We search for the biaxial strain in the (10-10) plane that sets the band gap of Al2GaSb3 (P3m1) to 0.334 eV within 0.010 eV. Each run uses PBEsol in the unnamed code. Calculations are available only at 0, +0.8, +1.6 and +2.4 %.

The first run, at 0 %, gives 0.498 eV.

A value that is too high results from the first, extreme setting. Only the settings on one side stay in play. +1.6 % follows and gives 0.328 eV.

With this result inside the tolerance, the search stops.